Which share of Br replaced by Cl gives CsCaBr3 (cubic perovskite) a band gap of 4.917 eV, to within 0.020 eV? Calculations with PBE in Quantum ESPRESSO 7.5 are used to find out. Consider only 0, 16.7, 66.7, 83.3 and 100 %, since runs at any other setting are not possible here.

The first run, at 100 %, gives 5.341 eV. At the outermost setting the value is too high. The remaining candidates all lie on one side, and the next is 83.3 %. This run gives 4.974 eV.

The value moved toward the target but did not reach it, so we continue to 66.7 %. The result is 4.927 eV. This lies within the tolerance, and the search ends.